Tuning the lattice parameter a of TiRu (CsCl type) by pressure

Task: find the pressure at which the lattice parameter a of TiRu (CsCl type) reaches 3.035 Å, within 0.001 Å. Calculations with PBEsol in VASP 6.6.1 answer this. At 0, 2, 4 and 6 GPa a run is possible, and at no other setting.

At 0 GPa, the first result is 3.044 Å. The value so far is too high. Since pressure usually shortens the lattice parameters, the next setting is 4 GPa. It gives 3.027 Å.

From the last two runs, a linear estimate gives roughly 2.1 GPa. 2 GPa is the nearest setting on offer, and it yields 3.035 Å. That is within the tolerance of the target, so the search ends.